Finding the strain along the line at right angles to a shortest lattice vector under uniaxial stress that gives a target minimum direct gap for WMoS4 (single layer)

Question: at what strain along the line at right angles to a shortest lattice vector under uniaxial stress does the minimum direct gap of WMoS4 (single layer) reach 1.69 eV, within 0.01 eV? I answered this with PBEsol calculations in ABINIT. There are no runs outside 0, +1, +2 and +3 %, so intermediate settings cannot be checked.

I began at 0 % and got 1.82 eV. Too high at the extreme setting means the remaining settings are all on one side. The next run uses +1 % and returns 1.78 eV. From a linear estimate the target lies at about +3.2 %, so next is +3 %, the closest available. It gives 1.69 eV. That is close enough to 1.69 eV to be within the tolerance, so no further runs are needed.